### Finding the pressure that gives W3MoSi8 (C2/m) the lattice parameter b we want

This example shows how to search for the pressure that brings the lattice parameter b of W3MoSi8 (C2/m) to 3.192 Å, within 0.002 Å. Each run is a PBEsol calculation in GPAW 26.7.0. Only the following settings are available for the runs: 0, 2.5, 5 and 10 GPa.

Starting at 0 GPa, we obtain 3.203 Å. So far the value is too high. Since pressure usually shortens the lattice parameters, the next setting to try is 5 GPa, which gives 3.179 Å. The last two runs define a straight line, which crosses the target near 2.3 GPa. The closest setting on offer is 2.5 GPa. It gives 3.191 Å. This is near enough to 3.192 Å, so we stop after three runs.